The aim was a volume per atom of 11.112 Å³ for Cu (fcc), to within 0.040 Å³, by adjusting the pressure. The calculations used PBEsol in VASP. Please keep in mind that only 0, 4, 8 and 16 GPa can be computed. Intermediate settings are not accessible.

At 0 GPa, the calculation gives 11.343 Å³.

Because pressure lowers the volume per atom, and the current value is too high, the appropriate next step is 4 GPa. The run there gives 11.087 Å³. That is close enough to the target of 11.112 Å³, and the search concludes after two runs.